### Screening crystals that contain cadmium by formation energy

Among 15 crystals that contain cadmium, the aim is one with a formation energy of −1.0807 eV/atom, within 0.0400 eV/atom. Candidates are calculated one after another with PBE in VASP. Below is the mean atomic mass of each candidate, which is already known.

```
candidate     structure  mean atomic mass (u)
Cd2TeSe            Amm2                107.85
Cd3Se2S              Cm                 87.87
Zn2Cd2HgSe5        P3m1                 95.10
Zn2Cd2HgSe4S         Cm                 90.41
HfCdNi            P-62m                116.53
Li2Cd4AgAu          R3m                 96.05
Cd2TeSe             R3m                107.85
ZnCd3O4            Imm2                 58.33
CdGeN2             P3m1                 53.26
Zn2CdTe3         C222_1                104.33
Cd2TeSe           P-6m2                107.85
Cd5Te3Se2          C2/m                110.28
ZnCdF4           I4_1/a                 42.30
ZnCdSn2Sb4         Aem2                112.78
CdNiAu3Se4        P-43m                119.77
```

Among crystals that contain cadmium, a higher mean atomic mass has mostly gone with a higher formation energy in earlier results. That guided the choice here.

First candidate: Cd3Se2S, giving −0.6213 eV/atom.

The value is too high, so a lower mean atomic mass is needed. ZnCd3O4, at 58.33 u, gives −1.0615 eV/atom.

That meets the target of −1.0807 eV/atom, and the search stops after two runs.